Which of 16 crystals that contain lithium has a formation energy of -2.391 eV/atom, within 0.100 eV/atom? The formation energy is calculated one candidate at a time with MACE-MPA-0 in MACE. Earlier calculations provide the mean nearest-neighbour distance for all candidates. They are listed here.

| candidate | structure | mean nearest-neighbour distance (Å) |
|---|---|---|
| LiLa2TaO6 | P2_1/c | 2.1017 |
| Li2ZnSnS4 | Pmn2_1 | 2.3902 |
| LiYTeO | P3m1 | 2.1921 |
| KLi2Ta2Nb2AgO12 | R3 | 1.9974 |
| BaLi2MgP2O8 | P-3 | 1.7560 |
| NaLi2Sb | Heusler | 2.9638 |
| CaLi9Co2 | P6/mmm | 2.6770 |
| BaLiP | P-62m | 3.0073 |
| CaLiHfNbO6 | F-43m | 2.1745 |
| LiAlPtSn | F-43m | 2.7833 |
| LiMgP | Pnma | 2.5629 |
| Li3Bi | Fm-3m | 2.9112 |
| CaLi2 | I4/mmm | 3.1595 |
| LiScHf2O6 | Pmm2 | 2.0101 |
| LiSnNO | Pca2_1 | 1.9947 |
| CsLiNb2O6 | P4/mmm | 2.2038 |

For crystals that contain lithium, a larger mean nearest-neighbour distance mostly goes with a higher formation energy. The choice of candidate follows this.

A first calculation on BaLi2MgP2O8 gives -2.774 eV/atom.

This is too low. A crystal with a larger mean nearest-neighbour distance is next: KLi2Ta2Nb2AgO12, with 1.9974 Å. It gives -2.531 eV/atom.

From a straight line through the last two points, the target lies near a mean nearest-neighbour distance of 2.1365 Å. We take LiLa2TaO6, at 2.1017 Å, and get -3.299 eV/atom.

For LiLa2TaO6, the value moved the wrong way. The mean nearest-neighbour distance is therefore not the only factor. The search goes on. To bring the value up, a crystal with a larger mean nearest-neighbour distance is chosen. This is LiMgP (2.5629 Å), which gives -0.682 eV/atom.

A linear estimate from the last two results gives a mean nearest-neighbour distance of about 2.2617 Å. The closest remaining candidate is CsLiNb2O6 (2.2038 Å), which gives -2.391 eV/atom.

This crystal is the one that was looked for.